# Tuning PtIrSi2 (P2_1/m) to a chosen density by varying the biaxial strain in the (001) plane

Using UPET 0.3.1 with PET-OMat-S, we search for the biaxial strain in the (001) plane at which PtIrSi2 (P2_1/m) has a density of 12.48 g/cm³, to within 0.02 g/cm³. Runs can be done at -3.6, -2.4, -1.2 and 0 %, but not at any setting in between or beyond.

We start at 0 % and get 12.33 g/cm³. The value we have is too low, and we know that stretching a crystal usually lowers its density. That points us to −2.4 %. This run gives 12.65 g/cm³. From a straight line through the two latest results, the target should be reached at about −1.1 %. Running at −1.2 %, the nearest option, gives 12.49 g/cm³. That meets the target of 12.48 g/cm³. The search is complete after three runs.